**Which pressure gives the target mean nearest-neighbour distance for In7Cu2Ag2Au (P2)**

I wanted to find the pressure at which In7Cu2Ag2Au (P2) had a mean nearest-neighbour distance of 2.7233 Å, to within 0.0030 Å, and ran PBEsol calculations in CP2K to find it. Runs were possible at 0, 2, 4 and 6 GPa and at no other settings.

The first run, at 0 GPa, gave 2.7816 Å.

Since pressure usually brings the atoms closer together and the current value was too high, the next run went to 4 GPa. That run gave 2.7416 Å.

A straight line through the last two runs reached the target at about 5.8 GPa. The nearest available setting was 6 GPa, which gave 2.7251 Å.

That matched the target of 2.7233 Å within the tolerance, so I stopped.